## Exercise: setting the mean nearest-neighbour distance of Pt8Bi2Te (P4/mmm) by changing the pressure

At which pressure does the mean nearest-neighbour distance of Pt8Bi2Te (P4/mmm) reach 2.759 Å, within 0.001 Å? We answer this with PBEsol calculations in VASP 6.6.1. You can only run the calculation at the following settings: 0, 1.5, 3 and 4.5 GPa.

The first run, at 0 GPa, gives 2.778 Å. We move to 3 GPa, since the value so far is too high and pressure usually brings the atoms closer together. This run gives 2.765 Å. Fitting a straight line through the last two runs gives about 4.4 GPa for the target. The next run is therefore at 4.5 GPa, the nearest available setting, and gives 2.759 Å. This is within the tolerance, so the search ends here.